This part of the report searches for the strain along [11-20] under uniaxial stress that gives Ti (hcp) a uniaxial stress of -0.69 GPa, within 0.10 GPa, based on calculations with r2SCAN in VASP. Only the settings -1, -0.5, +0.5 and +1 % were available for the runs.

I started with a run at +1 %, which gives 1.40 GPa.

It is known that more stretching needs more tensile stress. As the current value was too high, this pointed towards +0.5 %, and that run returned 0.71 GPa.

A linear estimate from the last two runs puts the target near -0.51 %, so I chose the nearest available setting, -0.5 %, where the result is -0.71 GPa.

This is close enough to the target of -0.69 GPa, so the search ended after three runs.